Determination of the biaxial strain in the (001) plane that yields a target mean nearest-neighbour distance in SrSe (rock salt)

Using SIESTA 5.4.2 at the PBEsol level, we search for the biaxial strain in the (001) plane at which the mean nearest-neighbour distance of SrSe (rock salt) equals 2.99 Å within 0.01 Å. The set of settings at which runs were possible comprises -3.6, -2.4, -1.2 and 0 % and no others.

At 0 %, the first result is 3.10 Å. The current value is too high. As stretching a crystal usually moves its atoms apart, the appropriate next setting is -2.4 %, for which the calculation returned 3.03 Å.

A straight line through the last two runs reaches the target at approximately -3.8 %. The nearest available setting, -3.6 %, gives 2.99 Å. This falls within the tolerance, and the search is accordingly concluded.